# A target effective hole mass among crystals of four elements

Which of 12 crystals of four elements has an effective hole mass of 1.179 mₑ, within 0.040 mₑ? To answer this, mBJ calculations are run in VASP 6.6.1 on one candidate after another. The geometries were taken from an earlier relaxation with HSE06.

For each candidate, the band gap is already known from earlier calculations. These values are listed below.

```
candidate,band gap (eV)
YSc2InN4 (P4mm),1.373
Sc2AlInN4 (P4mm),1.096
Ga4InSb4P (I-4),0.910
CdCu2SiTe4 (I-42m),0.957
MgZnC2N4 (P2/m),3.644
Zn2GaAgS4 (Ama2),1.587
InB4Sb4P (I-4),1.111
LiAl2AgSe4 (I-4),3.023
Cd2Sn2AsP3 (C2),0.994
MgAg2SnSe4 (I-42m),0.971
BeCdSi2As4 (I-4),1.652
Cd2Si2AsP3 (C2),1.990
```

For crystals of four elements, it is known from earlier results that the band gap and the effective hole mass mostly rise together: those with a larger band gap tend to have a larger effective hole mass. This served as a guide in choosing.

The first calculation is made for CdCu2SiTe4 and gives 0.324 mₑ. This is too low, so a crystal with a larger band gap is tried next: Cd2Si2AsP3, whose band gap is 1.990 eV. It gives 0.351 mₑ. As this is below the target, the next candidate is MgZnC2N4, whose band gap of 3.644 eV is larger. Its calculation yields 1.160 mₑ. This crystal therefore meets the target of 1.179 mₑ, and no further candidates need to be examined.